You vary the biaxial strain in the (110) plane for Ba2ZrSnO6 (P4/mmm) until its minimum direct gap comes to 5.887 eV within 0.040 eV. The calculations run in GPAW 26.7.0 with HSE06@PBE. The crystal structures were relaxed with PBEsol before these calculations. You can run the calculation only at -2.4, -1.2, 0, +1.2 and +2.4 %.

The first run, at 0 %, gives 5.428 eV.

The value is below the target. A single run gives no direction, so you try +2.4 % next and get 5.042 eV.

The last two runs, joined by a straight line, suggest about -2.9 %. The closest available choice is -2.4 %, and it yields 5.863 eV.

The value is within the tolerance, and the search ends after three runs.